This workflow looks for the strain along [110] under uniaxial stress that brings the density of YAl8Cu4 (I4/mmm) to 4.542 g/cm³, allowing a deviation of 0.007 g/cm³, and answers the question with PBE calculations in GPAW. No runs can be made between the listed settings, which are -3, -1.5, 0, +1.5 and +3 %.

A first calculation at 0 % yields 4.622 g/cm³.

The value obtained so far is too high. Because stretching a crystal usually lowers its density, the search moves to +3 %, which gives 4.543 g/cm³. The result is within the tolerance, so the workflow accepts it and stops the search.